Search over 10 crystals of space group I4/mmm that contain platinum for a density of states near the Fermi level of 0.37 states/eV per atom, to within 0.03 states/eV per atom. Calculations: r2SCAN in the unnamed code, one crystal at a time. Mean nearest-neighbour distance for each candidate, from earlier calculations:

```
candidate  mean nearest-neighbour distance (Å)
TaPt2                                   2.7400
AlCu3Pt4                                2.6187
Pt2Ge                                   2.5370
Al2Pt                                   2.5858
Al2Ni5Pt                                2.5339
Pt2Sn                                   2.7063
Fe2CoPt5                                2.7141
PdPt2                                   2.7693
FePt2                                   2.6517
Pt                                      2.7113
```

In earlier results for crystals of space group I4/mmm that contain platinum, a higher density of states near the Fermi level was mostly found together with a larger mean nearest-neighbour distance. This steers the choice.

Run 1: Pt2Ge, with a density of states near the Fermi level of 0.25 states/eV per atom. Result below target. Next candidate Al2Pt, whose mean nearest-neighbour distance of 2.5858 Å is larger. It gives 0.22 states/eV per atom. The result for Al2Pt moved away from the target, against the rule of thumb, so mean nearest-neighbour distance is not all that counts. Carrying on. Going to a larger mean nearest-neighbour distance because the value is too low: AlCu3Pt4, mean nearest-neighbour distance 2.6187 Å, result 0.37 states/eV per atom. Match found: this is the crystal that was looked for. Search closed.